At what biaxial strain in the (111) plane does the volume per atom of SrTiO3 (cubic perovskite) reach 11.906 Å³, within 0.030 Å³? Calculations with rigid-ion Morse in LAMMPS were used to find out. Bear in mind that we can only look at -1, 0, +1 and +2 %, since those are the settings for which runs can be done here.

A first calculation at 0 % yields 12.072 Å³. The value so far is too high. Since stretching a crystal usually gives it more volume, the next setting to try is -1 %, which gives 11.892 Å³. That is close enough to the target of 11.906 Å³, and the search ends. Interpolation between the runs gives about -0.92 % as the setting for exactly 11.906 Å³.